Using VASP 6.6.1 with PBE, candidates from 8 crystals that contain dysprosium are calculated one by one until the density matches 6.016 g/cm³ within 0.200 g/cm³.

The mean atomic mass of each candidate is already known and is listed below:

```
candidate        mean atomic mass (u)
DyBe (P4_2/ncm)                    86
Dy2H (I4/mmm)                     109
Li3Dy (Fm-3m)                      46
DyMgSb3 (Pmmm)                    110
DyBe (P6_3/mmc)                    86
DyBe2F2 (P-6m2)                    44
Dy3O2 (P4/mmm)                    104
Ca4Dy (Pm-3m)                      65
```

In earlier results for crystals that contain dysprosium, crystals with a higher mean atomic mass mostly show a higher density. That is the rule used here to select candidates. The first candidate is Dy3O2, with a density of 7.754 g/cm³. The result is too high, so the search moves to a lower mean atomic mass. For DyBe (P4_2/ncm), with 86 u, the value is 6.021 g/cm³. The search among the candidates therefore ends with this crystal, whose result lies within the tolerance.